This search looks for the share of Ga replaced by In that brings the lattice parameter c of GaAlN2 (P3m1) to 5.3291 Å, to within 0.0200 Å, using PBE+D3 in Quantum ESPRESSO. Runs are available at 0, 33.3, 66.7 and 100 % and at no other settings.

A first calculation at 100 % yields 5.4847 Å. The search began at the edge of the range, where the result turned out too high. That narrowed the options to settings on one side only, and the following run, with 33.3 %, gives 5.2187 Å.

A straight line through the last two runs reaches the target at about 61 %. The nearest available setting is 66.7 %, which gives 5.3406 Å. That falls inside the tolerance, which brings the search to a close.